**Zr4GeO10 (I4/mmm): finding the pressure that gives a chosen lattice parameter a**

The task is to find the pressure that gives Zr4GeO10 (I4/mmm) a lattice parameter a of 3.5335 Å, to within 0.0030 Å. The lattice parameter a is calculated with PBEsol in VASP. The settings open to calculation are 0, 4, 8, 12 and 16 GPa.

We begin at 0 GPa. The result is 3.5513 Å.

At this stage the value is too high. Because pressure usually shortens the lattice parameters, the search moves to 4 GPa. The result is 3.5321 Å.

The target is reached at 4 GPa, where the value is 3.5321 Å. This took two runs.

An interpolation between the runs places the exact value of 3.5335 Å near 3.71 GPa.